We look for the pressure at which Na2Se (antifluorite) has a density of 2.683 g/cm³, within 0.009 g/cm³. The runs use PBEsol in Quantum ESPRESSO 7.5. The calculations are restricted to the settings 0, 0.5, 1 and 2 GPa.

The first run, at 2 GPa, gives 2.874 g/cm³. With the value too high, the next setting is chosen on the side indicated by physics: pressure raises the density. This gives 1 GPa, with the result 2.785 g/cm³. A straight line through the last two runs reaches the target at about -0.15 GPa. The nearest available setting is 0 GPa, which gives 2.687 g/cm³. The deviation from the target 2.683 g/cm³ is within the tolerance. The search ends here.